The aim here is to find the biaxial strain in the (001) plane for which HfTi3C2N2 (Pmmm) has a volume per atom of 10.217 Å³, to within 0.010 Å³. Calculations were carried out with SIESTA at the PBEsol level. Runs are available at -1, -0.5, 0, +0.5 and +1 % and at no other settings.

The first run, at +0.5 %, gives 10.370 Å³.

The current value is too high. As stretching a crystal usually gives it more volume, the appropriate next setting is -0.5 %, and this yields 10.221 Å³. This meets the target within the tolerance, and the search is therefore complete.